# Crystals that contain mercury: looking for a chosen mean nearest-neighbour distance

Here the task is to find, among 9 crystals that contain mercury, a crystal whose mean nearest-neighbour distance is 2.788 Å, with a tolerance of 0.020 Å. Each candidate is calculated separately with optB88-vdW, running VASP 6.6.1. Each candidate comes with a known mean atomic mass, given in this table.

| candidate | structure | mean atomic mass (u) |
|---|---|---|
| Hg2PCl | P3m1 | 116.90 |
| Hg4TeSe3 | P-43m | 145.86 |
| HgO | Pnma | 108.29 |
| HgTe | P3_221 | 164.09 |
| HgPb2SeS2 | P-3m1 | 126.35 |
| ScInHgC2 | P-4m2 | 76.88 |
| HgPt2Te3 | P-3m1 | 162.26 |
| Be2HgP2 | P-3m1 | 56.11 |
| ZnHgSe2 | P3m1 | 105.98 |

Within crystals that contain mercury, earlier results point to a trend: the mean atomic mass and the mean nearest-neighbour distance mostly increase together. I choose the next candidate with this in mind.

My first choice is HgPt2Te3, with a result of 2.709 Å. Since the value lies below the target, I choose a crystal with a higher mean atomic mass. This is HgTe (164.09 u), which gives 2.774 Å. The result lies within the tolerance of the target, which makes this the crystal I wanted.